# Screening of crystals of space group Pnnm for a target formation energy

Calculations with PBE+U in VASP are made, candidate by candidate, to find which of 8 crystals of space group Pnnm reaches a formation energy of -2.759 eV/atom within 0.070 eV/atom.

The table below lists the known mean atomic mass of each candidate.

```
candidate    mean atomic mass (u)
K3MnB2O6                     24.2
EuFe4Sn2                     87.5
Rb3GdB2O6                    44.3
Sr2EuAu8Sn3                 161.4
Sr2GdAu2                    145.3
Rb2Co6O7                     42.4
Ca2GdIn2P4                   65.7
Cs2Ni6O7                     48.7
```

Earlier results for crystals of space group Pnnm show that those with a higher mean atomic mass mostly have a higher formation energy. For crystals of space group Pnnm, this is used to guide the choice.

Calculation of the first candidate, Sr2EuAu8Sn3, yields -0.562 eV/atom. As the last value lies above the target, Rb3GdB2O6, with a lower mean atomic mass of 44.3 u, follows. It yields -2.770 eV/atom. This crystal is therefore the one sought, and the search ends after two runs.